**Crystals that contain hafnium screened for a target formation energy**

The goal is a formation energy of -1.0762 eV/atom, within 0.0600 eV/atom, and the candidates are 9 crystals that contain hafnium. Calculations with LDA in GPAW are done for one candidate at a time. The table below lists the mean nearest-neighbour distance of every candidate, taken from earlier calculations.

<table>
<tr><th>candidate</th><th>mean nearest-neighbour distance (Å)</th></tr>
<tr><td>HfInAg2 (Heusler)</td><td>2.856</td></tr>
<tr><td>ZrHfS6 (Pm)</td><td>2.325</td></tr>
<tr><td>HfInAu2 (Heusler)</td><td>2.874</td></tr>
<tr><td>HfTaVC3 (Imm2)</td><td>2.156</td></tr>
<tr><td>Hf2Hg (I4/mmm)</td><td>2.996</td></tr>
<tr><td>HfN (WC type)</td><td>2.264</td></tr>
<tr><td>Hf4BC3 (Pm-3m)</td><td>2.308</td></tr>
<tr><td>HfNbB4 (P6/mmm)</td><td>2.003</td></tr>
<tr><td>ZrHf2NbO8 (Pmm2)</td><td>2.045</td></tr>
</table>

Earlier results for crystals that contain hafnium show that those with a larger mean nearest-neighbour distance mostly have a higher formation energy. This guides the choice of candidates.

The first candidate is HfN, and its formation energy comes out at -1.7408 eV/atom.

This is too low, so the next candidate has a larger mean nearest-neighbour distance: ZrHfS6, whose mean nearest-neighbour distance is 2.325 Å. It gives -1.4180 eV/atom.

That is too low. A candidate with a larger mean nearest-neighbour distance is needed, so HfInAg2 (2.856 Å) comes next and gives -0.1321 eV/atom.

Summary of the search: no match was found. The mean nearest-neighbour distance of the wanted crystal is expected to lie between 2.325 Å and 2.856 Å, based on the values obtained so far and the selection rule. The untried candidates all fall outside this range. The closest computed value is -1.4180 eV/atom, for ZrHfS6.